# Selection by electron affinity within single layers that contain chlorine

A search was undertaken among 10 single layers that contain chlorine for an electron affinity of 4.88 eV, within 0.10 eV. Candidates are treated individually, with PBE+D3(BJ) in Quantum ESPRESSO 7.5. The band gap of each candidate is known from earlier calculations and is listed below.

```
candidate   band gap (eV)
InClO                 2.7
LiClO4                5.9
CdBiClO2              3.2
Cd2HgCl6              2.9
ZnCdBr2Cl2            3.5
CdHgCl4               2.7
Mg2Br3Cl              4.9
Al2PCl                0.7
Zn2PCl                0.2
ZnCdCl4               4.1
```

The choice among the candidates draws on earlier results for single layers that contain chlorine, in which those with a larger band gap mostly have a smaller electron affinity.

The search started from Al2PCl, for which the calculated electron affinity is 5.40 eV. Because the result is too high, a candidate with a larger band gap followed, namely InClO with 2.7 eV. The calculated value is 4.99 eV. Joining the last two results by a straight line gives a band gap of about 3.2 eV for the target. Among those left, CdBiClO2 (3.2 eV) is nearest, and its result was 3.73 eV. The result lies below the target. Accordingly, Cd2HgCl6 was selected, whose band gap of 2.9 eV is smaller. Its calculation yielded 4.83 eV. Cd2HgCl6 meets the target with 4.83 eV, after four runs.